### Search over strain along [0001] under uniaxial stress for a target uniaxial stress of Ba3BPO7 (P6_3mc)

At which strain along [0001] under uniaxial stress does the uniaxial stress of Ba3BPO7 (P6_3mc) come to 1.430 GPa, within 0.200 GPa? I used PET-OMAD-S calculations in UPET to find out. My runs can be set up at -1.5, -0.75, +0.75 and +1.5 % and nowhere else.

My first run was at +0.75 %, and the result is 0.721 GPa.

So far the value is too low. Since more stretching needs more tensile stress, I moved to +1.5 %, which gives 1.452 GPa.

With this result the search is finished, after two runs in total.